ZnSnO3 (R32): adjusting pressure to reach a given mean nearest-neighbour distance

For ZnSnO3 (R32) I look for the pressure that brings the mean nearest-neighbour distance to 2.0034 Å within 0.0010 Å. The runs are LDA+U calculations done in the unnamed code. The available settings are limited to 0, 2.5, 5 and 7.5 GPa. No other settings can be run.

I start at 5 GPa and obtain 1.9959 Å. With the value too low at this point, I use the fact that pressure usually brings the atoms closer together. Accordingly I run 0 GPa next, which gives 2.0115 Å. Drawing a straight line through the two latest results, I expect the target at roughly 2.6 GPa. The nearest setting I can use is 2.5 GPa. It gives 2.0035 Å. This is within the tolerance, so I stop here.